The lattice parameter c of MgSnO2 (P4mm) is to be brought to 4.1462 Å, within 0.0300 Å, by adjusting the pressure. Each run is an LDA calculation in Quantum ESPRESSO 7.5. Calculations are available at the following settings only: 0, 2, 4 and 6 GPa.

The search begins at 0 GPa, which gives 4.6452 Å. Given that pressure usually shortens the lattice parameters, a value that is too high points towards 4 GPa. The run at that setting gives 4.1506 Å. This falls within the tolerance of the target, so the search ends.